We want to find, among 15 crystals that contain aluminium, one with a minimum direct gap of 0.73 eV, give or take 0.10 eV. Candidates are calculated one after another with rSCAN in VASP. The crystal structures were relaxed beforehand with PBEsol.

The following table lists the candidates together with their mean atomic mass, known beforehand.

| candidate | mean atomic mass (u) |
|---|---|
| YScAlN3 (P2/c) | 33.81 |
| Al2AsP (R3m) | 39.96 |
| AlIn2Sb2P (I-4m2) | 88.52 |
| ScAlIn2O6 (P-6m2) | 39.76 |
| NbAlPb2O6 (P4/mmm) | 63.03 |
| AlC2N (P222_1) | 16.25 |
| AlSb (zinc blende) | 74.37 |
| LuScAl2O6 (P-3m1) | 36.99 |
| AlIn3Sb2P2 (Cm) | 84.61 |
| Al2GaN3 (P6_3mc) | 27.62 |
| Al3AsP2 (P3m1) | 36.30 |
| Al5As2P3 (Imm2) | 37.77 |
| LuYAl2O6 (Fm-3m) | 41.38 |
| Al2Ga5InSb8 (Cm) | 93.22 |
| Y2ScAlO6 (P-6m2) | 34.57 |

Previous results for crystals that contain aluminium point to a trend: a higher mean atomic mass mostly comes with a smaller minimum direct gap. The search follows this trend. The search begins with LuScAl2O6, giving 5.04 eV. Since the value is too high, a crystal with a higher mean atomic mass comes next. That is Al2Ga5InSb8, at 93.22 u, and it yields 0.26 eV. The last two results, taken on a straight line, reach the target at a mean atomic mass of approximately 87.69 u. The candidate closest to this value is AlIn2Sb2P (88.52 u), for which the result is 0.63 eV. This is the crystal we were looking for, so the search ends here.